For ZrMo5N6 (C2/m), the biaxial strain in the (010) plane is changed until the volume per atom comes to 10.284 Å³, within 0.020 Å³. Method: PBEsol. Program: VASP 6.6.1. Runs are available only at 0, +1, +2 and +3 %.

The search starts at 0 %. The result is 10.145 Å³.

The value so far is too low. Since stretching a crystal usually gives it more volume, the next setting is +1 %. It gives 10.276 Å³. This meets the target of 10.284 Å³. No further runs.